Which of 10 crystals of space group P3m1 has a transverse speed of sound of 1.52 km/s, within 0.05 km/s? Candidates are calculated one by one with SevenNet-0 in SevenNet. For each candidate, earlier calculations have already given the volume per atom:

```
candidate	volume per atom (Å³)
Al2NiCu	13.53
ZnCd2HgSe4	28.57
Mn2HgTe2Se	31.11
In2BAs3	23.75
Si7Ge3Sn2	23.31
ZnCd3Te2Se2	31.33
Mg3HgSeS3	24.85
Ti2CuAg	16.34
ZrWN	14.07
TiNb2Co8Mo	12.49
```

In earlier results on crystals of space group P3m1, volumes per atom and transverse speeds of sound mostly move in opposite directions: a larger volume per atom, a lower transverse speed of sound. That guides the choice. First up: Mn2HgTe2Se. Result: 1.32 km/s. Below target, so ZnCd2HgSe4 is chosen for its smaller volume per atom of 28.57 Å³. It yields 1.51 km/s. That matches 1.52 km/s within the tolerance, so this is the crystal.